# Target formation energy among crystals of space group R-3m

This record asks which of 13 crystals of space group R-3m has a formation energy of -2.966 eV/atom, to within 0.100 eV/atom. The formation energy is calculated for one candidate at a time with r2SCAN+D4 in the unnamed plane-wave code. Each candidate's mean atomic mass, known in advance, is as follows.

```json
[
  {"candidate": "NaAlO2", "mean atomic mass (u)": 20.49},
  {"candidate": "CsS2O6", "mean atomic mass (u)": 32.56},
  {"candidate": "LiAlO2", "mean atomic mass (u)": 16.48},
  {"candidate": "Sb2Se3", "mean atomic mass (u)": 96.09},
  {"candidate": "Ag2Bi2SeS3", "mean atomic mass (u)": 101.11},
  {"candidate": "CsTe2O6", "mean atomic mass (u)": 53.79},
  {"candidate": "LaCuO2", "mean atomic mass (u)": 58.61},
  {"candidate": "GaCuO2", "mean atomic mass (u)": 41.32},
  {"candidate": "Zn2GaIn3O8", "mean atomic mass (u)": 48.07},
  {"candidate": "CdCl2", "mean atomic mass (u)": 61.10},
  {"candidate": "AlCuO2", "mean atomic mass (u)": 30.63},
  {"candidate": "Sb2Te3", "mean atomic mass (u)": 125.26},
  {"candidate": "GaIn3Cd2O8", "mean atomic mass (u)": 54.79}
]
```

Earlier results for crystals of space group R-3m show that those with a higher mean atomic mass mostly have a higher formation energy, and this guided the choice of candidates.

A first calculation for GaCuO2 returns -1.543 eV/atom. To bring the value down, a candidate with a lower mean atomic mass is needed. LiAlO2, whose mean atomic mass is 16.48 u, gives -3.012 eV/atom. This crystal meets the target within the tolerance, and the search finished after two runs.